### The minimum direct gap of MgZn2O3 (P6_3mc) as a function of pressure

At which pressure does the minimum direct gap of MgZn2O3 (P6_3mc) come to 2.052 eV, within 0.008 eV? I answered this with rSCAN calculations in GPAW. The available settings are 0, 3, 6 and 12 GPa. No runs are possible between or beyond these values.

My first run was at 0 GPa. It gave 1.897 eV. The first run, made at the limit of the available settings, produced a value that was too low. All remaining candidates therefore lay on one side of it, and of these I took 6 GPa, which gave 1.980 eV.

A straight line through the last two runs reaches the target at about 11.2 GPa. The nearest setting available is 12 GPa, and it gave 2.055 eV. Since this lies within the tolerance, no further runs were needed. The search took three runs in total.